At which strain along [001] under uniaxial stress does the effective hole mass of YScTaNbO8 (P2) reach 1.90 mₑ, within 0.01 mₑ? We answer this with LAK calculations in VASP 6.6.1. Structural relaxation was done separately, with r2SCAN. Runs can be performed at -3.6, -2.4, -1.2 and 0 %, but not at any intermediate setting.

Starting at 0 %, we obtain 2.07 mₑ.

The first run used an end setting of the range and gave a value that is too high, so only settings on one side remain. We therefore continue with -1.2 %, which gives 1.98 mₑ.

Drawing a straight line through the latest two points puts the target near -2.3 %. At -2.4 %, the closest setting, the result is 1.93 mₑ.

A straight line through the last two runs reaches the target at about -3.1 %. The nearest available setting, -3.6 %, gives 1.90 mₑ.

This lies within the tolerance, which completes the search.